The search looks among 10 crystals that contain magnesium for one with a density of 4.6 g/cm³, within 0.1 g/cm³. Candidates are calculated one by one with r2SCAN in VASP.

The mean atomic mass is already known for each candidate:

| candidate | structure | mean atomic mass (u) |
|---|---|---|
| MgCuSe2 | R3m | 61 |
| MgScGa | half-Heusler | 46 |
| Mg3Sb2 | Pn-3m | 63 |
| Mg2Hg4Se3S3 | P3m1 | 99 |
| MgZn2Te2Se | P3m1 | 82 |
| BaMg2Sb2 | I4/mmm | 86 |
| MgGe2SnSb4 | Cm | 97 |
| MgCd7Si4 | P-43m | 77 |
| Mg2AlPd | F-43m | 46 |
| MgTi2O5 | Cmcm | 25 |

For crystals that contain magnesium, earlier results link the mean atomic mass to the density: where the mean atomic mass is higher, the density is mostly higher. The choice of candidates follows this. For MgCuSe2, the first candidate, the density comes out as 4.4 g/cm³. With the value too low, the next candidate is Mg3Sb2, with a higher mean atomic mass (63 u). It yields 3.6 g/cm³. Mg3Sb2 goes against the rule of thumb and moves away from the target. Other factors than the mean atomic mass play a part, and the search goes on. Since the value is below the target, BaMg2Sb2 is chosen for its higher mean atomic mass of 86 u. Its result is 4.6 g/cm³. This crystal meets the target of 4.6 g/cm³, so the search stops here.